### Choosing the biaxial strain in its plane that gives WSe2 (single layer) a wanted electron affinity

This search concerns WSe2 (single layer) and its electron affinity. The target is 4.02 eV, with a tolerance of 0.02 eV. The setting to vary is the biaxial strain in its plane, and the runs use PBE in VASP. Calculations are available only at 0, +1, +2 and +3 %.

A first calculation at 0 % yields 3.55 eV.

The first run was made at a setting at one end of the range, and its value was too low, so only settings on one side remain. The next run therefore uses +2 %, which gives 3.87 eV.

A linear estimate from the last two runs puts the target near +2.9 %. The closest setting that can be used is +3 %. The run there gives 4.02 eV.

That meets the target of 4.02 eV. No further runs are needed.